Question: which of 14 films that contain niobium reaches an ionisation energy of 8.9 eV, to within 0.2 eV? Candidates are run one after another with HSE06@PBE in GPAW. All geometries were relaxed with PBEsol first, and the values here were calculated on those.

From earlier calculations, the candidates have the following values of band gap:

| candidate | crystal structure | film | band gap (eV) |
|---|---|---|---|
| NbN(110) | I4_1md | 7.1 Å | 0.412 |
| Ba2YNbO6(110) | Fm-3m | 11.9 Å | 3.960 |
| LiNbO2(11-20) | P6_3/mmc | 7.2 Å | 0.824 |
| LiNbS3(11-20) | R-3 | 6.1 Å | 2.046 |
| LuNbO4(001) | P2/c | 5.2 Å | 5.979 |
| LaNbSi2O8(100) | I-4m2 | 3.4 Å | 3.489 |
| NbNO(010) | P2_1/c | 5.0 Å | 2.038 |
| MgTaNbO6(100) | P-42_1m | 9.5 Å | 4.870 |
| YNbSN2(11-20) | P-6m2 | 5.5 Å | 2.111 |
| CsNbF6(11-20) | R-3 | 12.0 Å | 8.083 |
| Li2NbBiO6(11-20) | R-3 | 5.2 Å | 2.660 |
| Nb2O5(010) | Pmmn | 19.3 Å | 3.026 |
| YNbO4(010) | C2/c | 16.4 Å | 5.313 |
| Nb2SeCO2(100) | P2_1 | 10.9 Å | 1.569 |

Among films that contain niobium, a larger band gap has mostly gone with a higher ionisation energy in earlier results, and the search uses that as a guide. We start with YNbO4(010), which gives 8.3 eV. The result is below the target, so the next candidate should have a larger band gap. LuNbO4(001), with 5.979 eV, comes out at 8.6 eV. Since that is too low, we pick CsNbF6(11-20), whose band gap is larger at 8.083 eV. Its result is 11.2 eV. This search comes up empty. The results from three runs and the selection rule put the wanted band gap between 5.979 eV and 8.083 eV, and no remaining candidate has a value in that span. For reference, the closest was LuNbO4(001) at 8.6 eV.